## Tuning the lattice parameter b of InAuSn (Amm2) by share of Sn replaced by Sb

To pin down the share of Sn replaced by Sb at which InAuSn (Amm2) had a lattice parameter b of 9.293 Å, within 0.020 Å, a series of r2SCAN runs was made in VASP. Only a fixed set of settings was available for the simulations: 0, 25, 50, 75 and 100 %.

Starting at 50 %, the calculation returned 9.489 Å. The value was above the target, but one run gave no direction, so the next was made at 0 %, giving 9.284 Å.

With that, the target of 9.293 Å was met, and the search stopped. Between the runs, the precise target of 9.293 Å corresponded to roughly 2.2 %.